### Data for crystals of space group P-1: locating a given band gap

The aim is to find which of 11 crystals of space group P-1 has a band gap of 0.599 eV, to within 0.100 eV. The band gap is calculated with AM05 in SIESTA, one candidate at a time.

The mean atomic mass of each candidate is already known and is listed below.

| candidate | mean atomic mass (u) |
|---|---|
| LaB2ClO4 | 32.50 |
| Y4Al2Si4SnPb | 70.65 |
| TiTlAsSe5 | 90.25 |
| HfTiTaNbO8 | 52.35 |
| Sc2AlGaN4 | 30.33 |
| LaB2BrO4 | 38.05 |
| K4TiO4 | 29.81 |
| K4PbO4 | 47.51 |
| V2O5 | 25.98 |
| PdBiSb | 145.72 |
| V2HgP4O14 | 30.97 |

For crystals of space group P-1, previous results indicate that the mean atomic mass and the band gap tend to move in opposite directions, a higher mean atomic mass mostly accompanying a smaller band gap. The next candidate is chosen with this in mind.

1. For Sc2AlGaN4, the first candidate, the band gap comes out at 0.925 eV.
2. This is too high, so the next candidate has a higher mean atomic mass: LaB2BrO4, with 38.05 u. It gives 3.489 eV.
3. The value for LaB2BrO4 departs from the target, contrary to expectation from its mean atomic mass. Other factors play a part, and the search proceeds. Since the result exceeds the target, TiTlAsSe5 is chosen next for its higher mean atomic mass of 90.25 u. Its value is 0.639 eV.

Being within the tolerance, this crystal satisfies the search, and no further candidates are examined.